This section identifies which of 8 crystals of three elements has a minimum direct gap of 4.4 eV, within 0.1 eV. The minimum direct gap is calculated for one candidate at a time with LDA in CP2K. The calculations start from structures that had already been relaxed with r2SCAN.

The following table gives the known mean atomic mass of every candidate.

| candidate | structure | mean atomic mass (u) |
|---|---|---|
| MgCd3O4 | Amm2 | 53.19 |
| Zn2CdS3 | Cmc2_1 | 56.56 |
| Al2BN3 | P6_3mc | 17.80 |
| AlCuS2 | I-42d | 38.66 |
| CdCO3 | R-3c | 34.48 |
| Tl6Br5Cl | C2/m | 138.44 |
| Zn5Se2S3 | I-4m2 | 58.10 |
| Al3GaP4 | Cc | 34.32 |

Among crystals of three elements, a higher mean atomic mass has in earlier results mostly gone together with a smaller minimum direct gap, and the selection follows this relation.

1. Calculated first, Zn5Se2S3 has a minimum direct gap of 1.4 eV.
2. The value lies below the target. The search therefore moves to Al2BN3, with a lower mean atomic mass of 17.80 u, and obtains 4.8 eV.
3. The last two results, taken on a straight line, point to a mean atomic mass of about 22.54 u. The closest remaining crystal, Al3GaP4 with 34.32 u, gives 1.5 eV.

The search ended without a match. The results so far and the rule that guided the search place the wanted crystal at a mean atomic mass between 17.80 u and 34.32 u, but none of the untried candidates lies in that range. The closest result was that of Al2BN3, at 4.8 eV.